## Volume per atom of TiTa2NbC4 (Cmmm) as a function of biaxial strain in the (001) plane

Here the volume per atom of TiTa2NbC4 (Cmmm) should come out at 10.46 Å³, within 0.02 Å³. The unknown is the biaxial strain in the (001) plane. We search for it with LDA runs in VASP. Runs are only possible at -1.6, -0.8, 0, +0.8 and +1.6 %.

At 0 %, the starting point, the value is 10.58 Å³. The result so far is too high. Physics gives a guide here: stretching a crystal usually gives it more volume. Following it, we choose -0.8 % and obtain 10.46 Å³. This is within the tolerance, so the search ends.